**Picking a crystal by formation energy from among crystals of four elements**

We have 10 crystals of four elements, and we want the one whose formation energy comes to -1.4541 eV/atom, give or take 0.0500 eV/atom. Each candidate gets its own PBE calculation in VASP. Earlier calculations give us the volume per atom of every candidate, as listed here:

| candidate | volume per atom (Å³) |
|---|---|
| ZrSiSnC (Pmm2) | 18.73 |
| Tm2Mn12GaGe11 (P6mm) | 14.45 |
| Ni2Pt2SiGe3 (Pm) | 15.06 |
| Al4PS3N (P-6m2) | 17.17 |
| NiPdPt2Ge4 (P2_1) | 16.10 |
| Y2ScAlN4 (P2/m) | 12.43 |
| Pt2Pb3SeS4 (Cm) | 23.02 |
| Ga3Ge2BiSe8 (C222) | 24.44 |
| Sc2GaInN4 (R3m) | 14.29 |
| TiCdSO2 (P4/mmm) | 15.08 |

Earlier results give a useful rule for crystals of four elements: where the volume per atom is larger, the formation energy is mostly higher as well. We let this guide the choice.

1. Our first choice is Sc2GaInN4, and we get -0.8497 eV/atom.
2. The result exceeds the target, so a smaller volume per atom is needed. Y2ScAlN4 has 12.43 Å³ and gives -1.4660 eV/atom.

This result is close enough to -1.4541 eV/atom, which makes it the crystal we were after.